### Target volume per atom for SnTe (rock salt): search over share of Te replaced by Se

The aim is to find the share of Te replaced by Se at which the volume per atom of SnTe (rock salt) reaches 30.598 Å³, within 0.300 Å³. This is determined by calculations with PBE in the unnamed code. Calculations are available only at the following settings: 0, 25, 50, 75 and 100 %.

The first run, at 75 %, gives 29.079 Å³.

Being too low, and with the direction not yet known from one run, the result calls for a second run at 50 %. This gives 30.396 Å³.

The result agrees with the target of 30.598 Å³ within the tolerance, so no further runs were made.